For TaNbPdS6 (single layer), the biaxial strain in its plane is varied until the work function comes to 5.573 eV within 0.006 eV, with each run calculated by PBEsol in VASP. The available settings are 0, +1, +2 and +4 %, and runs at settings in between are not possible.

The first run, at 0 %, gives 5.559 eV. Too low at the extreme setting means the remaining settings are all on one side. The next run uses +2 % and returns 5.602 eV. A straight line through the last two runs reaches the target at about +0.7 %. The nearest available setting is +1 %, which gives 5.576 eV. The search is complete after three runs, since the value meets the tolerance.